Using PBE in the unnamed plane-wave code, we calculate the volume per atom of Ta2AsP (Imm2) at several values of the strain along [010] under uniaxial stress until it reaches 16.733 Å³, within 0.010 Å³. Calculations are available only at 0, +1.5, +3 and +4.5 %, so the answer has to be chosen from among these settings.

A first calculation at +3 % yields 16.873 Å³.

The result up to now is too high. It is known that stretching a crystal usually gives it more volume, so the setting should be changed in that sense, and we therefore try +1.5 %, obtaining 16.797 Å³.

A straight line through the last two runs reaches the target at about +0.2 %. The nearest available setting is 0 %, which gives 16.727 Å³.

This is within the tolerance, so the search ends here after three runs.